Here is how I searched 10 films with (010) faces for a work function of 4.4 eV, within 0.1 eV. The runs used PBE in VASP, one candidate at a time. These are the mean nearest-neighbour distances from earlier calculations, one per candidate.

```
candidate,crystal structure,film,mean nearest-neighbour distance (Å)
Al3CoNi2(010),Cmmm,18.4 Å,2.47
VNiPt(010),Imm2,9.1 Å,2.53
WMo3(010),Cmmm,8.9 Å,2.67
NbVP2(010),Imm2,4.9 Å,2.39
InCuTe2(010),C2/m,6.2 Å,2.74
TaWMo(010),Fmm2,4.6 Å,2.62
ZrSiGe(010),Fdd2,9.1 Å,2.61
YSc2Ga2InN6(010),–,"7 Å, Ga at the surface",2.23
AgMo4(010),Fmmm,4.4 Å,2.57
Ba4Al2SbP(010),–,"10 Å, P at the surface",3.04
```

Earlier results for films with (010) faces show that those with a larger mean nearest-neighbour distance mostly have a smaller work function. I used that to pick the next candidate. The first run was for WMo3(010). It gave a work function of 4.7 eV. The value was too high, so the next candidate needed a larger mean nearest-neighbour distance. InCuTe2(010) has 2.74 Å. Its result was 4.5 eV. This one fits, so I stopped here.